The aim is to find, among 11 crystals of space group P3m1, a crystal whose maximum zone-centre phonon frequency without LO shift is 575 cm⁻¹ within 20 cm⁻¹. Each candidate is calculated in turn with MACE-MPA-0 in MACE. Below, each candidate is listed with its known mean atomic mass.

| candidate | mean atomic mass (u) |
|---|---|
| MnFePd9Pt | 105.30 |
| TiNbMo2N4 | 48.59 |
| BeCdSeS | 58.11 |
| CdCu3O4 | 45.88 |
| Al5GaAs3N3 | 39.28 |
| TaNb3SiC3 | 65.47 |
| Ga8Sb3As3P2 | 75.61 |
| AlGa2SbN2 | 52.70 |
| YGa4InN6 | 47.22 |
| MnCd3As2I2 | 99.48 |
| NbAlCO | 36.97 |

Earlier results are available for crystals of space group P3m1. They show that the maximum zone-centre phonon frequency without LO shift mostly falls as the mean atomic mass rises, so a higher mean atomic mass points to a lower maximum zone-centre phonon frequency without LO shift. This guides the selection.

The search starts with NbAlCO, which gives 716 cm⁻¹.

This result is too high, so the next candidate should have a higher mean atomic mass. It is BeCdSeS, with a mean atomic mass of 58.11 u, and gives 517 cm⁻¹.

A linear estimate from the last two results places the target near a mean atomic mass of 51.95 u. The closest remaining candidate is AlGa2SbN2, at 52.70 u, which gives 582 cm⁻¹.

The result agrees with the target of 575 cm⁻¹ within the tolerance. This crystal is the one looked for.